Which of the crystals that contain aluminium has the wanted mean nearest-neighbour distance

I am looking for a crystal among 9 crystals that contain aluminium whose mean nearest-neighbour distance is 2.532 Å, within 0.030 Å. Each candidate is calculated in turn with LDA in GPAW.

Each candidate's mean atomic mass is already available and appears in the table below.

```
candidate	mean atomic mass (u)
LaYAl4 (F-43m)	55.96
AlGa2InP4 (P-4m2)	50.64
LiAlGeO4 (I-4)	24.36
Al2Co (antifluorite)	37.63
AlIn3P4 (I-42m)	61.92
AlAgRhRu (F-43m)	84.71
TiAl5Rh (P4/mmm)	40.81
ScAl2GaN4 (P3m1)	28.08
Al5BSb6 (P3m1)	73.02
```

For crystals that contain aluminium, those whose mean atomic mass is higher have mostly had a mean nearest-neighbour distance that is larger as well, according to earlier results. That guides which candidate comes next.

Starting with ScAl2GaN4, the mean nearest-neighbour distance is 1.919 Å. The result is below the target. I turn to a crystal with a higher mean atomic mass, AlIn3P4 (61.92 u), which gives 2.419 Å. A straight line through the last two results puts the target at a mean atomic mass of about 69.57 u. Of those left, Al5BSb6 comes nearest (73.02 u). It gives 2.540 Å. With this, the crystal that meets the target of 2.532 Å is found, and the search ends.